# Finding the biaxial strain in the (0001) plane that gives AlB2 (P6/mmm) a target density

The task is to find the biaxial strain in the (0001) plane at which AlB2 (P6/mmm) has a density of 3.373 g/cm³, within 0.008 g/cm³. Calculations with MACE-MPA-0 in MACE provide the answer. For this task, you pick your runs from -4.5, -3, -1.5 and 0 % and from nothing else.

Run one uses 0 % and returns 3.204 g/cm³.
The current value is too low. From physics we know that stretching a crystal usually lowers its density, so −1.5 % is the sensible next choice. It yields 3.257 g/cm³.
A linear estimate from the last two runs points to about −4.8 %. You take the closest setting, −4.5 %, and get 3.368 g/cm³.
This lies within the tolerance, so the search stops.

All runs from the steps above appear in the next table, in the order in which they were made.

\begin{tabular}{lr}
\hline
strain (\%) & density (g/cm³) \\
\hline
0 & 3.204 \\
-1.5 & 3.257 \\
-4.5 & 3.368 \\
\hline
\end{tabular}